# Looking for a target substitution energy among point defects in crystals that contain bismuth

Goal: among 12 point defects in crystals that contain bismuth, find one whose substitution energy is 0.845 eV, allowing 0.100 eV either way. We run r2SCAN in the unnamed plane-wave code for one candidate at a time. Here is the change in volume per atom of each candidate, taken from earlier calculations.

| candidate | crystal structure | defect | change in volume (%) |
|---|---|---|---|
| Bi | R-3m | Sb-doped, cell of 32 atoms | -0.37 |
| La2BiO2 | I4/mmm | Sn-doped, cell of 25 atoms | 0.32 |
| LaBiTeO2 | I4mm | Ge-doped, cell of 25 atoms | 2.46 |
| Zn2BiSbO6 | R-3 | F-doped, cell of 30 atoms | 2.26 |
| YScPt2Bi2 | P-4m2 | Sb-doped, cell of 24 atoms | -0.74 |
| SrBi2O6 | P-31m | P-doped, cell of 27 atoms | 6.42 |
| BaBBiS4 | P-1 | Zn-doped, cell of 42 atoms | -0.09 |
| Ti4Bi2O11 | C2/m | P-doped, cell of 34 atoms | 5.33 |
| BaAgBi | P6_3/mmc | Rb-doped, cell of 24 atoms | 0.88 |
| BiFeO3 | R3c | As-doped, cell of 40 atoms | 3.41 |
| Pt2Bi2O7 | Fd-3m | Cd-doped, cell of 44 atoms | -1.37 |
| Th2Sn3Bi3 | R-3m | Al-doped, cell of 32 atoms | -0.69 |

To choose among the candidates, we lean on earlier results for point defects in crystals that contain bismuth. In those, a larger change in volume per atom mostly came with a higher substitution energy. The first candidate is Sb-doped Bi, and its substitution energy comes out as 0.011 eV. The result is below the target, so we move to a larger change in volume per atom and try Sn-doped La2BiO2, at 0.32 %. It gives 0.779 eV. This is close enough to the target of 0.845 eV, so the search ends with this crystal after two runs.